# Matching a required ionisation energy within films with (100) faces

The question is which of 12 films with (100) faces has an ionisation energy of 6.5 eV, within 0.2 eV. I calculate the ionisation energy with LDA in CP2K 2026.2, one candidate at a time. For each candidate, the mean nearest-neighbour distance is known from earlier calculations:

\begin{tabular}{lrrr}
\hline
candidate & crystal structure & film & mean nearest-neighbour distance (Å) \\
\hline
SiO2(100) & rutile & 8.5 Å & 1.72 \\
CaSO4(100) & Cmcm & 3.5 Å & 1.62 \\
LaAlO3(100) & I4/mcm & 10.8 Å & 1.95 \\
GaInSeS(100) & Pmn2\_1 & 5.8 Å & 2.36 \\
Al2InSbAs2(100) & Imm2 & 6.3 Å & 2.51 \\
KLaTi2O6(100) & I-42m & 10.9 Å & 1.98 \\
Sn2SeS(100) & Pmn2\_1 & 6.2 Å & 2.52 \\
SiGeO4(100) & P-42\_1m & 8.6 Å & 1.75 \\
Sc2GeTe2Se2(100) & Imm2 & 8.3 Å & 2.63 \\
TiO2(100) & – & 14 Å, O at the surface & 1.85 \\
AlGa4Sb5(100) & Imm2 & 4.3 Å & 2.58 \\
RbAsC2N2(100) & – & 9 Å, As at the surface & 1.57 \\
\hline
\end{tabular}

Earlier results for films with (100) faces show that those with a larger mean nearest-neighbour distance mostly have a lower ionisation energy. This relation guides the choice among the candidates.

The first calculation, for AlGa4Sb5(100), gives an ionisation energy of 5.0 eV. That is too low, so the next candidate should have a smaller mean nearest-neighbour distance. I chose KLaTi2O6(100), whose mean nearest-neighbour distance is 1.98 Å. It gives 6.6 eV. This is the crystal I was looking for, so the search ends here.